Finding the strain along [001] under uniaxial stress that gives MgScNO (P4/mmm) a chosen minimum direct gap

Our question is at what strain along [001] under uniaxial stress the minimum direct gap of MgScNO (P4/mmm) reaches 1.772 eV, allowing a tolerance of 0.006 eV. To answer it, we run calculations with TASK in VASP. The geometry of each crystal was taken from a previous relaxation, which used r2SCAN as its method. Only -2.4, -1.2, 0, +1.2 and +2.4 % are available as settings for the runs, and any answer must be chosen from among them.

A first run at 0 % gives us 1.733 eV. The value falls short of the target, but we need a second point to see the trend. At −1.2 % we obtain 1.761 eV. The last step went in the right direction but not far enough, so we continue further to −2.4 %. This gives 1.776 eV. That result is close enough to the target, 1.772 eV, and the search ends after three runs.

The following table sums up each run discussed so far, starting with the earliest.

| strain (%) | minimum direct gap (eV) |
|---|---|
| 0 | 1.733 |
| −1.2 | 1.761 |
| −2.4 | 1.776 |